Using PBEsol in VASP, I searched for the strain along [100] under uniaxial stress at which SiO2 (Ima2) has a uniaxial stress of -0.11 GPa, with a tolerance of 0.04 GPa. In practice, runs were possible at the following settings and no others: -2.4, -1.2, +1.2 and +2.4 %.

The search began with a run at +2.4 %, giving 0.57 GPa.

It is known that more stretching needs more tensile stress. As the result up to this point was too high, this pointed towards -1.2 %, which gave -0.09 GPa. The result is within the tolerance of the target, so the search finished after two runs.